Exercise: which of 8 crystals that contain mercury has a density of 5.3 g/cm³, within 0.1 g/cm³? The density is calculated one candidate at a time with PET-OMat-S in UPET. The mean atomic mass is already known for each candidate:

```
candidate,structure,mean atomic mass (u)
Zn3Hg5Se7S,R3m,111
CdHg2S3,Imm2,102
HgPb5TeSe5,P3m1,147
MgCu3HgS5,R3m,58
HgSn2Se3,P-3m1,112
Hg8Te3Se4S,P3m1,146
Hg2Pb2Se3S,Pm,136
HgSiPN,P3m1,68
```

For crystals that contain mercury, earlier results indicate that the density is mostly higher where the mean atomic mass is higher. The choice of candidates follows this trend. For Hg8Te3Se4S, the first candidate, the calculation gives 7.4 g/cm³. The result exceeds the target. We therefore choose HgSiPN, whose mean atomic mass is lower (68 u), and obtain 6.4 g/cm³. This result is too high. A crystal with a lower mean atomic mass is tried next. That is MgCu3HgS5, with a mean atomic mass of 58 u. It gives 4.7 g/cm³. The search for a crystal with 5.3 g/cm³ ends without a match. The rule and the results so far place the required mean atomic mass between 58 u and 68 u. No untried candidate has mean atomic mass in this range. The closest of the computed values was that of MgCu3HgS5, namely 4.7 g/cm³.